Here we search for the biaxial strain in the (001) plane that brings the density of Si2GeN4 (P2_1/m) to 3.990 g/cm³ within 0.010 g/cm³, using PET-OMat-S in UPET 0.3.1. Keep in mind that runs are possible only at -2, -1, 0, +1 and +2 %.

The starting run at 0 % comes out at 3.885 g/cm³.
So far the result is too low. We know that stretching a crystal usually lowers its density, and this tells us which side to move to. The next setting is −1 %, and it gives 3.936 g/cm³.
Fitting a straight line through the last two results gives about −2.1 %. The next run is at −2 %, as close as we can get, and it gives 3.989 g/cm³.
Since this lies within the tolerance, we stop here.

The following table summarises the runs discussed so far, from first to last.

```
strain (%)	density (g/cm³)
0	3.885
-1	3.936
-2	3.989
```